**Crystals that contain vanadium: screening by formation energy**

This entry searches 11 crystals that contain vanadium for a formation energy of -1.21 eV/atom within 0.08 eV/atom. Each candidate is calculated in turn with PBE in CP2K.

Known mean nearest-neighbour distance of the candidates, from earlier calculations:

```json
[
  {"candidate": "ZrVN2", "structure": "Pmmn", "mean nearest-neighbour distance (Å)": 2.1487},
  {"candidate": "NbV", "structure": "CsCl type", "mean nearest-neighbour distance (Å)": 2.7463},
  {"candidate": "Ba2HfVO6", "structure": "P4/mmm", "mean nearest-neighbour distance (Å)": 2.1854},
  {"candidate": "VO2", "structure": "Imma", "mean nearest-neighbour distance (Å)": 1.8061},
  {"candidate": "Hf2TaVC2", "structure": "Cm", "mean nearest-neighbour distance (Å)": 2.1494},
  {"candidate": "TaVN2", "structure": "P4/mmm", "mean nearest-neighbour distance (Å)": 2.1303},
  {"candidate": "Ti3V3C2N4", "structure": "C2/m", "mean nearest-neighbour distance (Å)": 2.0391},
  {"candidate": "HfTi2V2N5", "structure": "R3m", "mean nearest-neighbour distance (Å)": 2.1225},
  {"candidate": "TiTa2VC4", "structure": "C2/m", "mean nearest-neighbour distance (Å)": 2.1659},
  {"candidate": "TaVS5", "structure": "I4mm", "mean nearest-neighbour distance (Å)": 2.2395},
  {"candidate": "VB", "structure": "Cmcm", "mean nearest-neighbour distance (Å)": 2.0100}
]
```

Within crystals that contain vanadium, earlier data link a larger mean nearest-neighbour distance with a higher formation energy in most cases. This guides the choice, and the rule is not applied beyond crystals that contain vanadium.

First candidate: TaVS5, giving -0.47 eV/atom. This is too high, so a crystal with a smaller mean nearest-neighbour distance is next: Ti3V3C2N4, with 2.0391 Å. It gives -1.22 eV/atom. With this result the crystal meets the target of -1.21 eV/atom, after two runs in all.